We search 10 crystals that contain arsenic for a density of 4.41 g/cm³, within 0.05 g/cm³, using PBE+D3 calculations in CP2K, one candidate after another.

Known in advance is the mean atomic mass of each candidate, as listed here:

```
candidate,mean atomic mass (u)
CdAs2 (I4_122),87.42
GaBAs2 (P3m1),57.59
Al4BiAs3 (P3m1),67.71
Ga2InAs2P (P3m1),72.51
Ga3As2P (I-4m2),65.00
LiAgSnSbAs (Pmm2),86.04
Cu3AsP (P-6m2),59.31
ZnGeAsP (P3m1),60.98
Al2GaAs2P (I-4m2),50.75
La5AsN4 (C2/m),82.55
```

For crystals that contain arsenic, the mean atomic mass and the density mostly rise together in earlier results, with a higher mean atomic mass going with a higher density. The choice below follows this. We start with CdAs2. Its density comes out as 5.71 g/cm³. Since the result is too high, we pick a crystal with a lower mean atomic mass, namely Al4BiAs3 (67.71 u), and get 4.42 g/cm³. That is within the tolerance, so this crystal is the answer, found after two runs.